Screening crystals of space group I-42m for a target volume per atom

Question: which of 11 crystals of space group I-42m has a volume per atom of 10.45 Å³, within 0.10 Å³? The volume per atom is calculated for one candidate at a time with MACE-MPA-0+D3(BJ) in MACE 0.3.16.

Known values of mean atomic mass for all candidates are given in the following table.

| candidate | mean atomic mass (u) |
|---|---|
| KLaHf2O6 | 63 |
| ZnGa2S4 | 48 |
| BaHfAl2O6 | 47 |
| ZrHf2TiO8 | 52 |
| Zr3GeO8 | 40 |
| SrTi2PbO6 | 49 |
| YTi2AgO6 | 39 |
| SrTiAl2O6 | 29 |
| LuYAl2O6 | 41 |
| SrAl2SnO6 | 36 |
| HfSn3O8 | 55 |

Among crystals of space group I-42m, a higher mean atomic mass has mostly gone with a larger volume per atom in earlier results, and the search uses this as a guide.

1. A first calculation for SrTiAl2O6 returns 9.98 Å³.
2. Next, SrAl2SnO6, picked for its higher mean atomic mass of 36 u because the last value was too low. It returns 10.45 Å³.

This is the crystal the search was looking for, so it ends here.